**Screening of crystals of three elements for a target longitudinal speed of sound**

Among 10 crystals of three elements, a crystal with a longitudinal speed of sound of 5.377 km/s, within 0.100 km/s, is sought. Candidates are calculated one after the other with PET-OMat-S in UPET.

The following table gives the mean atomic mass, already known, for each candidate.

| candidate | mean atomic mass (u) |
|---|---|
| Fe3CoNi3 (Cm) | 57.5 |
| AlNi6Au (P4/mmm) | 72.0 |
| Si5Ge6Pb (P3m1) | 65.3 |
| Mn2PdPt (Pmmm) | 102.8 |
| Ta4Nb3C7 (R3m) | 77.6 |
| Al2NiCu (Imm2) | 44.1 |
| AlInAs2 (R3m) | 72.9 |
| VAlC2 (R3m) | 25.5 |
| AlCu4Ag3 (Pmm2) | 75.6 |
| CrMoAs4 (P2/m) | 74.6 |

Among crystals of three elements, a higher mean atomic mass has mostly been found together with a lower longitudinal speed of sound in earlier results. The choice of the next candidate is guided by this.

1. A first calculation was made for Al2NiCu, giving 6.224 km/s.
2. The last result lies above the target, which points to a crystal with a higher mean atomic mass. Fe3CoNi3, at 57.5 u, produces 5.314 km/s.

The result matches the target, 5.377 km/s, and this crystal is accepted. The search is completed after two runs.